The task was to find which of 9 crystals of space group P3m1 had an elastic constant C33 of 362.59 GPa, within 10.00 GPa. The elastic constant C33 was calculated with LDA in the unnamed code for one candidate at a time.

Earlier calculations had given the volume per atom for every candidate. The values were as follows.

```
candidate    volume per atom (Å³)
MgZnO2                      11.38
Hg6TeSe3S2                  27.58
Ga2InN3                     12.34
Mg6TeSe3S2                  25.13
Cd6TeSe3S2                  26.89
GaInN2                      13.02
Zn6TeSe3S2                  21.40
AlGa2N3                     10.78
Mg3Zn2CdSe6                 24.33
```

Previous results for crystals of space group P3m1 pointed to a lower elastic constant C33 in those with a larger volume per atom, and this served as the guide for the search. The calculation for the first candidate, Mg3Zn2CdSe6, gave 97.38 GPa. Since the value was too low, the next candidate had a smaller volume per atom. This was AlGa2N3, with a volume per atom of 10.78 Å³, and it gave 401.78 GPa. A linear estimate from the last two results placed the target near a volume per atom of 12.52 Å³. The closest remaining candidate was Ga2InN3 (12.34 Å³), which gave 361.53 GPa. That result matched 362.59 GPa within the tolerance, so the search stopped after three runs.